Locating a target transverse speed of sound within crystals of space group Pc

Target: transverse speed of sound of 3.2 km/s, tolerance 0.1 km/s. Candidates: 10 crystals of space group Pc. Method: PET-OMat-S. Program: UPET. Calculations are made one candidate at a time. For each candidate, the mean nearest-neighbour distance from earlier calculations is as follows.

| candidate | mean nearest-neighbour distance (Å) |
|---|---|
| Zn2SiGeN4 | 1.85 |
| HfWO4 | 2.06 |
| Mg2GeSnN4 | 1.98 |
| ZnCd2HgS4 | 2.46 |
| HfWN2O2 | 2.02 |
| CoNiRhRu | 2.52 |
| CoNi2PdPt | 2.55 |
| HfVS4 | 2.42 |
| Li2AlGaSe4 | 2.46 |
| CoNi2Cu4Ir | 2.51 |

Selection rule, valid for crystals of space group Pc: a larger mean nearest-neighbour distance mostly indicates a lower transverse speed of sound, according to earlier results.

Candidate 1: Li2AlGaSe4. Calculated transverse speed of sound: 2.2 km/s. Below target. Selecting a smaller mean nearest-neighbour distance: HfWO4, mean nearest-neighbour distance 2.06 Å, result 2.9 km/s. Joining the last two results by a straight line gives a mean nearest-neighbour distance of about 1.89 Å for the target. The closest candidate left is Zn2SiGeN4, at 1.85 Å, which yields 4.4 km/s. The two most recent results, on a straight line, reach the target at a mean nearest-neighbour distance of approximately 2.02 Å. Calculated next: HfWN2O2 (2.02 Å), with 3.2 km/s. This crystal is the one sought, and the search ends.